Problem: which of 9 crystals of 5 elements has an effective electron mass of 0.268 mₑ, within 0.020 mₑ? The effective electron mass is calculated with PBEsol in SIESTA 5.4.2, one candidate at a time. The geometries come from an earlier relaxation with r2SCAN.

From earlier calculations, the band gap of every candidate is known. The values are:

```
candidate              band gap (eV)
Mg2GaAgSe2S2 (Pmn2_1)           1.90
KNaNbBiO6 (F-43m)               0.44
Cs2AgBiI5Br (I4mm)              0.82
ScGaSiGeO7 (P1)                 3.85
LuYSiGeO7 (P1)                  4.31
LuNbSiGeO8 (I-4m2)              2.81
Zn3Cd3Te4SeS (P1)               0.36
Mg4Ga2Ag2Se3S5 (P1)             1.89
Zn3Cd3Te4SeS (Pm)               0.33
```

For crystals of 5 elements, earlier results indicate that the effective electron mass is mostly larger where the band gap is larger. The choice of candidates follows this trend.

For LuNbSiGeO8, the first candidate, the calculated effective electron mass is 2.351 mₑ.

Too high. Next is a crystal with a smaller band gap, namely Zn3Cd3Te4SeS (Pm) (0.33 eV), which gives 0.068 mₑ.

Fitting a straight line to the last two results gives a band gap of roughly 0.55 eV. Of those left, KNaNbBiO6 (0.44 eV) is nearest, and its value is 0.254 mₑ.

This crystal meets the target 0.268 mₑ within the tolerance, so it is the one sought. The search ends after three runs.